**Screening crystals of three elements for a target band gap**

This brief searches 13 crystals of three elements for a band gap of 2.7 eV within 0.2 eV. Candidates are calculated one by one with r2SCAN+SOC in VASP 6.6.1.

For each candidate, the mean nearest-neighbour distance from earlier calculations is as follows.

| candidate | mean nearest-neighbour distance (Å) |
|---|---|
| Nb2CuRu (P4/mmm) | 2.7336 |
| BaSr3O4 (Pm-3m) | 2.6379 |
| GaInSe3 (R32) | 2.6227 |
| SiSnC2 (P-4m2) | 1.9858 |
| NaSbF6 (Fm-3m) | 1.9351 |
| TiGeO3 (P4mm) | 1.9067 |
| Ca2OsH6 (Fm-3m) | 1.9036 |
| ZnPb3S4 (R-3m) | 2.8326 |
| Sn3PbSe4 (Pm-3m) | 3.0208 |
| SnPbTe2 (P4/mmm) | 3.2270 |
| Al2CuRu (P4/mmm) | 2.5661 |
| GeSiC2 (P-4m2) | 1.9171 |
| KSbF6 (Fm-3m) | 1.9833 |

Earlier results suggest that, within crystals of three elements, the band gap is mostly smaller where the mean nearest-neighbour distance is larger. This informs the next choice.

First comes ZnPb3S4. Its band gap is 0.2 eV. The last result is too low, so a crystal with a smaller mean nearest-neighbour distance comes next: Al2CuRu, at 2.5661 Å. It gives 0.0 eV. Al2CuRu runs against the expected trend and moves away from the target. Other factors besides the mean nearest-neighbour distance play a part. The search continues. As the value is below the target, SiSnC2 is chosen next for its smaller mean nearest-neighbour distance of 1.9858 Å. It yields 1.3 eV. The result falls short, so a smaller mean nearest-neighbour distance is tried: Ca2OsH6, at 1.9036 Å, gives 2.9 eV. That matches the target of 2.7 eV within the tolerance, so this is the crystal looked for, found after four runs.